We searched 10 crystals of space group P4_2/nmc for a band gap of 2.32 eV (tolerance 0.20 eV), calculating one candidate after another with LDA in CP2K.

The table lists the known mean atomic mass of every candidate.

| candidate | mean atomic mass (u) |
|---|---|
| Zn3Sb2 | 87.93 |
| SnO2 | 50.24 |
| Ca4OF6 | 26.39 |
| SiS2 | 30.74 |
| Mg4OF6 | 20.66 |
| ZnI2 | 106.39 |
| TiSe2 | 68.60 |
| TiO2 | 26.62 |
| Zn3P2 | 51.62 |
| ZrS2 | 51.78 |

The choice is guided by earlier results for crystals of space group P4_2/nmc: in these, a higher mean atomic mass usually comes with a smaller band gap.

We began with Ca4OF6, which gives 4.79 eV. That is too high, so next is a crystal with a higher mean atomic mass: ZrS2, at 51.78 u. It gives 0.63 eV. Linearly, the target should lie at a mean atomic mass of about 41.47 u. The nearest remaining crystal is SnO2 (50.24 u), which gives 1.12 eV. Since the value falls short, we chose SiS2, with a lower mean atomic mass of 30.74 u, and obtained 1.19 eV. The result is below the target, so we moved to TiO2, whose mean atomic mass is lower at 26.62 u. It gives 2.32 eV. This meets the target of 2.32 eV, so it is the crystal in question.